Using tblite at the GFN1-xTB level, I search for the share of Si replaced by Ge that brings the density of Si3Sn (P3m1) to 4.11 g/cm³, with a tolerance of 0.09 g/cm³. Only the settings 0, 33.3, 66.7 and 100 % could be computed, so the answer has to be chosen from among them.

I start at 100 % and obtain 5.35 g/cm³. I began at an extreme of the setting range and obtained a value above the target. That left settings on one side only, and I continued with 33.3 %, which yielded 4.10 g/cm³.

This is close enough to 4.11 g/cm³ to meet the tolerance, and I stopped there. Interpolated between the runs, the exact value of 4.11 g/cm³ lies at about 33.8 %.